We search for the strain along [11-20] under uniaxial stress that brings the mean nearest-neighbour distance of Sc4AlN5 (R-3m) to 2.2038 Å ± 0.0009 Å. All runs use PBE in VASP. The choice of setting is limited to -1.5, -1, -0.5 and 0 %.

First run: -1 %, giving 2.1976 Å. So far the value is too low. We know that stretching a crystal usually moves its atoms apart. The search therefore moves to -0.5 % and obtains 2.2033 Å. This is within the tolerance, so the search ends.